The task: find the biaxial strain in the (001) plane that gives La4Y2O9 (C2/m) a band gap of 3.861 eV, within 0.010 eV. We calculate with PBE in VASP 6.6.1. Only a fixed set of settings is available: -0.8, 0, +0.8 and +1.6 %.

We start at 0 %. The result is 3.886 eV.

The result lies too high. A single run cannot show the trend. We test -0.8 % and get 3.822 eV. No setting meets the target of 3.861 eV. The settings -0.8 % and 0 % are neighbours, and the target lies between their results. Neither result falls within the tolerance. The closest is 0 %, with 3.886 eV. A straight line between the two results reaches 3.861 eV at about -0.31 %.